At which share of Sn replaced by Ge does Si5Sn3 (Pm) reach a lattice parameter c of 8.2304 Å, within 0.0100 Å? I worked this out with GFN1-xTB calculations in tblite 0.8.0. For the setting itself, the options are limited to 0, 33.3, 66.7 and 100 %.

At 66.7 %, the first result was 8.1250 Å. Since the value was too low and a single run gives no direction, I tried 100 % next and got 8.0352 Å.

A straight line through the last two runs reaches the target at about 28 %. The nearest setting available is 33.3 %, which gave 8.2316 Å. With that, the target of 8.2304 Å is met within the tolerance, and the search is done.